Which of the crystals that contain copper has the wanted basal-plane Drude plasma energy

This search runs through 16 crystals that contain copper, one calculation at a time, until one has a basal-plane Drude plasma energy of 4.662 eV, within 0.200 eV. All calculations use PBE in VASP 6.6.1.

Here is the Fermi velocity for each candidate, as found in earlier calculations.

| candidate | structure | mean Fermi velocity (×10⁵ m/s) |
|---|---|---|
| Ga2Cu | CdI2 type | 10.5 |
| CuAgIrMo | P3m1 | 5.7 |
| In3Cu | P4/mmm | 9.9 |
| NbCu | NiAs type | 2.6 |
| Co2CuAg | P3m1 | 4.5 |
| ScCu2 | I4/mmm | 5.0 |
| Cu2AgSn | P-6m2 | 8.7 |
| CuPt | I4_1/amd | 2.8 |
| TaCu2Ru | P4/mmm | 3.5 |
| AlCuMo2 | P4/mmm | 5.6 |
| TiCoCuRu | P4mm | 2.2 |
| TiCoNiCu | P4mm | 2.5 |
| CaCuO2 | P4/mmm | 6.6 |
| NiCu2Ag | P4mm | 4.7 |
| Co3Cu | R-3m | 3.0 |
| Al2CoCu | R3m | 3.2 |

The choice of candidates is guided by what earlier results show for crystals that contain copper: a higher Fermi velocity usually comes with a higher basal-plane Drude plasma energy.

1. We start with Ga2Cu. Its basal-plane Drude plasma energy is 9.484 eV.
2. Too high, so we move to a lower Fermi velocity. The choice is TaCu2Ru, whose Fermi velocity is 3.5 ×10⁵ m/s, and its result is 4.845 eV.

The value now falls within the accepted range around the target, so this is the crystal the search was after.